### Candidates among crystals of three elements for a chosen minimum direct gap

The search covers 8 crystals of three elements, and ends when a candidate with a minimum direct gap of 0.629 eV, within 0.090 eV, is found. Each LDA calculation is done in Quantum ESPRESSO. All structures used here had previously been relaxed with r2SCAN+D3(BJ). Known values of mean atomic mass for the candidates are as follows.

```
candidate,mean atomic mass (u)
PHF2 (P2_12_12_1),17.49
MgAu2F12 (P-4m2),43.08
HgPbS2 (R3m),117.98
ZrHfS4 (C2/m),66.33
In2SeS (P-6m2),85.17
ZrMo2O8 (C2/m),37.37
Mo2Se3S (Imm2),76.81
Al2SeS (P3m1),41.25
```

Among crystals of three elements, a higher mean atomic mass has mostly gone with a smaller minimum direct gap in earlier results. The search uses this to pick the next candidate.

The search starts with MgAu2F12, which gives 1.315 eV. The result exceeds the target, so a crystal with a higher mean atomic mass is needed. Mo2Se3S, with 76.81 u, gives 1.086 eV. The value is above the target. The next candidate has a higher mean atomic mass: In2SeS, at 85.17 u, which gives 0.333 eV. The search ended without a match. Going by the results so far and the rule that guided the search, the wanted crystal should have a mean atomic mass between 76.81 u and 85.17 u, but none of the untried candidates falls within that range. The closest result was that of In2SeS, at 0.333 eV.